**Search over biaxial strain in the (0001) plane for the band gap of B3Sb2P (P3m1)**

Question: at which biaxial strain in the (0001) plane does the band gap of B3Sb2P (P3m1) reach 0.656 eV, within 0.010 eV? The answer is obtained from r2SCAN calculations in the unnamed code. Calculations are available only at -1, 0, +1 and +2 %.

Run 1: 0 %, result 0.630 eV. The value falls short of the target. One run does not show which way to go, so the next is at +1 %, giving 0.686 eV. Between the adjacent settings 0 % and +1 % the result passes the target 0.656 eV, but neither value is within the tolerance. The nearest result belongs to 0 % and is 0.630 eV. Interpolating linearly, the target would be reached at about +0.5 %.